### Finding the biaxial strain in the (001) plane for a set in-plane stress in MnZnSe2 (C2/m)

At which biaxial strain in the (001) plane does the in-plane stress of MnZnSe2 (C2/m) come to -1.243 GPa, within 0.200 GPa? Calculations with PBEsol in GPAW 26.7.0 answer this. Runs are possible at -2, -1, +1 and +2 % only.

The search begins at +1 %, which yields 1.179 GPa. The value so far is too high. Since more stretching needs more tensile stress, the search moves to -1 %, which gives -1.237 GPa. With this result inside the tolerance, the search concludes after two runs.